The aim here is to find the biaxial strain in the (001) plane at which Zr3HfO8 (P-4m2) has a mean nearest-neighbour distance of 2.073 Å, within 0.002 Å. The mean nearest-neighbour distance was calculated with PBEsol in VASP 6.6.1. Only the settings -2, -1, 0, +1 and +2 % are accessible in these calculations.

At +2 %, the first calculation yields 2.091 Å.

At this point the value is too high. It is known that stretching a crystal usually moves its atoms apart. Following this, we chose +1 %, which gives 2.081 Å.

A straight line through the last two runs reaches the target at about +0.2 %. The nearest available setting is 0 %, which gives 2.072 Å.

This is within the tolerance, so the search is complete.

The table below lists all runs described above, in the order in which they were carried out.

| strain (%) | mean nearest-neighbour distance (Å) |
|---|---|
| 2 | 2.091 |
| 1 | 2.081 |
| 0 | 2.072 |